## Setting the band gap of NbTl6AsSe8 (P-43m) through the biaxial strain in the (001) plane

Using HSE06@PBE in GPAW, I looked for the biaxial strain in the (001) plane that brings the band gap of NbTl6AsSe8 (P-43m) to 1.15 eV, to within 0.02 eV. These values were computed on structures that had already been relaxed with PBE. Keep in mind that we can run it at -3, -2, -1 and 0 %, and at no other setting.

I started at -1 %, which gave 1.40 eV. That is too high, and from one run alone it isn't clear which way to go, so the second run was at -2 %. It gave 1.27 eV.

Drawing a straight line through the last two results puts the target at roughly -2.9 %. The closest setting I could use was -3 %, and it gave 1.14 eV. This result is close enough to 1.15 eV, so no further runs are needed. The search took three runs in total.

The runs described so far are listed below in the order they were made.

| strain (%) | band gap (eV) |
|---|---|
| -1 | 1.40 |
| -2 | 1.27 |
| -3 | 1.14 |